Tuning the transverse strain of Mg2Si (antifluorite) by strain along [111] under uniaxial stress

This section determines, by PET-MAD-S 1.6 calculations in UPET 0.3.1, the strain along [111] under uniaxial stress for which the transverse strain of Mg2Si (antifluorite) is -0.283 %, within 0.030 %. Calculations can be carried out only at the following settings: -1.6, -0.8, +0.8 and +1.6 %.

The first run, at -0.8 %, gives 0.161 %. At this stage the result was too high. It is known that a crystal that is stretched in one direction usually shrinks across it. Accordingly, the search moved to +1.6 %, where the calculated value was -0.286 %. This result lies within the tolerance, and the search ended. By interpolation between the calculated points, the setting for exactly -0.283 % is about +1.584 %.